Target: a volume per atom of 19.27 Å³ for SrZnPdGe2 (I-4m2), within 0.02 Å³, to be reached by adjusting the strain along [100] under uniaxial stress. Runs use PBEsol in SIESTA. The settings open to us are limited to -1.5, 0, +1.5 and +3 %.

The first run, at 0 %, gives 19.41 Å³. Next run: −1.5 %, chosen because the value is too high and stretching a crystal usually gives it more volume. It gives 19.26 Å³. The search ends with this run, as the result lies within the tolerance. Exactly 19.27 Å³ would need about −1.40 %, interpolated between the runs.